## Density across crystals with the wurtzite structure and choice of a crystal with the wanted value

Calculations with MACE-MPA-0+D3(BJ) (MACE) were run on one candidate after the other to find which of 11 crystals with the wurtzite structure has a density of 2.8 g/cm³, with a tolerance of 0.1 g/cm³. The mean atomic mass is already known for every candidate and is listed below.

\begin{tabular}{lr}
\hline
candidate & mean atomic mass (u) \\
\hline
CdS & 72.2 \\
GaN & 41.9 \\
MgO & 20.2 \\
MgTe & 76.0 \\
AlAs & 51.0 \\
CdTe & 120.0 \\
CdSe & 95.7 \\
InSb & 118.3 \\
InAs & 94.9 \\
GaAs & 72.3 \\
AlSb & 74.4 \\
\hline
\end{tabular}

Among crystals with the wurtzite structure, a higher mean atomic mass has mostly gone with a higher density in earlier results, and the choice of candidates follows this trend.

First in line is InSb, yielding 5.7 g/cm³. Too high. A crystal with a lower mean atomic mass is chosen, GaN (41.9 u), and gives 6.1 g/cm³. Against the expectation from the mean atomic mass, GaN moves the result away from the target, showing that other factors matter as well. As the value is above the target, MgO is chosen next for its lower mean atomic mass of 20.2 u, and it gives 2.8 g/cm³. The search thus ends with this crystal, which meets the target within the tolerance.